## Films with (001) faces that contain phosphorus selected by work function

Which of 10 films with (001) faces that contain phosphorus has a work function of 5.22 eV, to within 0.06 eV? The work function is obtained candidate by candidate from PBE calculations in VASP 6.6.1. Earlier calculations give the mean nearest-neighbour distance of each candidate, as listed in the following table.

| candidate | crystal structure | film | mean nearest-neighbour distance (Å) |
|---|---|---|---|
| Ga2AsP(001) | C2/m | 13.6 Å | 2.39 |
| YScP2(001) | – | 11 Å, Y at the surface | 2.66 |
| LaP(001) | rock salt | 18.1 Å | 2.98 |
| Cd2P3Cl(001) | C2/c | 15.1 Å | 2.41 |
| CuP2(001) | P2_1/c | 10.5 Å | 2.23 |
| HfP(001) | rock salt | 15.7 Å | 2.55 |
| NbCrP(001) | Pnma | 3.7 Å | 2.40 |
| In3B2P5(001) | – | 14 Å, B at the surface | 2.34 |
| Lu2BiP(001) | – | 12 Å, P at the surface | 2.83 |
| CrP(001) | Pnma | 5.9 Å | 2.29 |

In earlier work on films with (001) faces that contain phosphorus, crystals with a larger mean nearest-neighbour distance were mostly found to have a smaller work function. The search uses this tendency to select candidates.

1. The first candidate is Lu2BiP(001), with a work function of 3.60 eV.
2. The value lies below the target. The search therefore moves to CrP(001), with a smaller mean nearest-neighbour distance of 2.29 Å, and obtains 4.99 eV.
3. This is too low, so a crystal with a smaller mean nearest-neighbour distance is taken next: CuP2(001), whose mean nearest-neighbour distance is 2.23 Å. It gives 5.24 eV.

The result matches the target of 5.22 eV within the tolerance, so this is the crystal that was looked for.